The aim is to find the biaxial strain in the (0001) plane that gives ZrPtSnSe6 (R3) a band gap of 0.22 eV, to within 0.01 eV. Runs with LDA in GPAW settle the question. Each crystal structure had first been relaxed with rev-vdW-DF2, and these calculations build on that. Runs are available only at the following settings: -1.6, -0.8, 0 and +0.8 %.

The first calculation is done at 0 % and comes out at 0.34 eV. That is too high. One run does not show which way to go, so a second run follows at -1.6 %. It gives 0.51 eV.

A linear estimate from the last two runs points to about +1.13 %. The run is made at +0.8 %, the nearest available setting, and yields 0.22 eV. That is within the tolerance of the target, so the search ends after three runs in total.